This page tracks a search for the strain along [0001] under uniaxial stress that brings the band gap of VGaC2 (P3m1) to 0.353 eV within 0.006 eV, with each run done in GPAW at the PBE level. The settings open to us are -2.25, -1.5, -0.75 and 0 %, and no runs are possible in between.

The search begins at -1.5 %, where the value is 0.393 eV. Because the result is too high and the trend is not yet known, a second calculation follows at -0.75 %, with 0.433 eV.

A straight line through the last two runs reaches the target at about -2.25 %. The nearest available setting is -2.25 %, and it gives 0.352 eV. This meets the tolerance, and the search is finished.